Finding the biaxial strain in the (001) plane that gives GaAs (zinc blende) the wanted strain normal to the plane

Goal: find the biaxial strain in the (001) plane at which GaAs (zinc blende) has a strain normal to the plane of 2.7 %, give or take 0.3 %. Method: bond-order in LAMMPS. Calculations were possible at -3, -1.5, +1.5 and +3 %, and at no other settings.

At +3 % the result is −2.7 %. A crystal that is stretched in a plane usually gets thinner across it. Given that the value is too low, +1.5 % is the sensible next setting, and it gives −1.4 %. The last two runs, joined by a straight line, hit the target at roughly −3.2 %. −3 % is the nearest setting I can use, and it gives 2.8 %. That is within the tolerance, so the search stops here.